This report tracks a search: we vary the pressure for ZnHgS2 (P3m1) until its mean nearest-neighbour distance reaches 2.3855 Å within 0.0020 Å, calculating with r2SCAN in VASP. We restrict the search to 0, 1, 2 and 3 GPa, since the setup allows runs at these settings only.

We begin with a run at 0 GPa, which gives 2.3983 Å.

The result so far is too high. Since pressure usually brings the atoms closer together, the search moves to 2 GPa, which gives 2.3755 Å.

By a linear estimate, the target lies at about 1.1 GPa. The run at 1 GPa, the nearest available setting, gives 2.3865 Å.

This falls within the tolerance, which completes the search in three runs.